The aim is to find, among 10 crystals of space group Cm that contain selenium, one with a linear thermal expansion coefficient at 300 K of 5.3 ×10⁻⁶/K to within 0.7 ×10⁻⁶/K. I compute the linear thermal expansion coefficient at 300 K for one candidate at a time using PET-OMAD-S in UPET.

From earlier calculations, I have the following values of shear modulus for the candidates.

```
candidate   shear modulus (GPa)
Cd2TeSe                   13.74
Na2In2SeS3                27.66
ZnCdSe2                   19.76
Na2In2Se3S                24.56
ZnCd3Se4                  16.53
Cd2SeS                    15.49
MgZn3Se4                  22.11
Cd4SeS3                   16.07
MgZnSe2                   18.43
Cd4Te3Se                  13.12
```

I guide the selection by a trend seen in earlier results for crystals of space group Cm that contain selenium: a higher shear modulus mostly comes with a larger linear thermal expansion coefficient at 300 K.

Cd4SeS3 is calculated first and gives 3.0 ×10⁻⁶/K. Too low. A crystal with a higher shear modulus comes next, namely MgZnSe2 at 18.43 GPa, which gives 4.9 ×10⁻⁶/K. This crystal matches the target of 5.3 ×10⁻⁶/K within the tolerance, so it is the one I was looking for. The search took two runs.